Target: a transverse strain of -0.3 % for ZnGeO3 (R-3), within 0.1 %. The setting varied is strain along [1-100] under uniaxial stress, and each run is carried out with PBE in VASP. Calculations can be carried out only at -2, -1, +1 and +2 %, so any answer is restricted to these settings.

The search begins with a run at +2 %. The result is -0.6 %.

Because a crystal that is stretched in one direction usually shrinks across it and the current value is too low, the workflow selects +1 % as the next setting. It returns -0.3 %.

This meets the target of -0.3 % within the tolerance, which concludes the search.